The search covers 9 crystals of space group P4_2/nmc, with a lattice parameter a of 4.1361 Å, within 0.0400 Å, as the aim. One candidate at a time is calculated with r2SCAN+D3(BJ) in GPAW. For all candidates, the mean atomic mass is known in advance:

| candidate | mean atomic mass (u) |
|---|---|
| CdI2 | 122.1 |
| ZrSe2 | 83.1 |
| CdCl2 | 61.1 |
| HgI2 | 151.5 |
| ZnI2 | 106.4 |
| GeS2 | 45.6 |
| ZnCl2 | 45.4 |
| SiS2 | 30.7 |
| HgBr2 | 120.1 |

Since earlier results for crystals of space group P4_2/nmc mostly pair a higher mean atomic mass with a larger lattice parameter a, the search is steered accordingly.

The search starts with CdI2, which gives 4.3991 Å. Too high. Moving to a lower mean atomic mass, the next candidate is ZnI2 (106.4 u), which gives 4.1513 Å. This crystal matches the target, and the search ends here.